### Adjusting the pressure to bring BSbP2 (P3m1) to a target density

At what pressure does the density of BSbP2 (P3m1) reach 4.519 g/cm³, within 0.020 g/cm³? To be settled by rev-vdW-DF2 calculations in VASP. Only 0, 1.5, 3 and 4.5 GPa can be run, and nothing else is available.

The first calculation, at 0 GPa, comes out at 4.039 g/cm³. The result is too low, and pressure raises the density. Moved to 1.5 GPa accordingly, which gives 4.253 g/cm³. From a linear estimate the target lies at about 3.4 GPa. The run at 3 GPa, as near as is available, gives 4.407 g/cm³. Drawing a straight line through the last two points puts the target near 4.1 GPa. The closest setting on offer is 4.5 GPa. Result: 4.532 g/cm³. Inside the tolerance, so search finished. Total: four runs.

All runs described above are listed below in the order in which they were made.

\begin{tabular}{lr}
\hline
pressure (GPa) & density (g/cm³) \\
\hline
0 & 4.039 \\
1.5 & 4.253 \\
3 & 4.407 \\
4.5 & 4.532 \\
\hline
\end{tabular}